Which of 14 crystals with the rock-salt structure has a maximum zone-centre phonon frequency without LO shift of 546.7 cm⁻¹, within 20.0 cm⁻¹? The maximum zone-centre phonon frequency without LO shift is calculated with r2SCAN in the unnamed plane-wave code, one candidate at a time. The mean nearest-neighbour distance of the candidates, from earlier calculations, is as follows.

| candidate | mean nearest-neighbour distance (Å) |
|---|---|
| YbTe | 3.14 |
| RbI | 3.70 |
| NiH | 1.84 |
| AlN | 2.02 |
| ThN | 2.58 |
| CoH | 1.84 |
| YP | 2.84 |
| KCl | 3.15 |
| MgS | 2.60 |
| YbSe | 2.91 |
| SrS | 3.02 |
| YbO | 2.39 |
| YbS | 2.78 |
| VC | 2.07 |

Earlier results for crystals with the rock-salt structure show that those with a larger mean nearest-neighbour distance mostly have a lower maximum zone-centre phonon frequency without LO shift. This guides the choice. We begin with KCl. Its maximum zone-centre phonon frequency without LO shift comes out as 144.9 cm⁻¹. Since the value is too low, we choose AlN, whose mean nearest-neighbour distance is smaller, at 2.02 Å. Its result is 466.7 cm⁻¹. The result is below the target. We therefore turn to a crystal with a smaller mean nearest-neighbour distance, namely NiH (1.84 Å), and obtain 542.7 cm⁻¹. Since this result lies within the tolerance, this crystal is the one sought.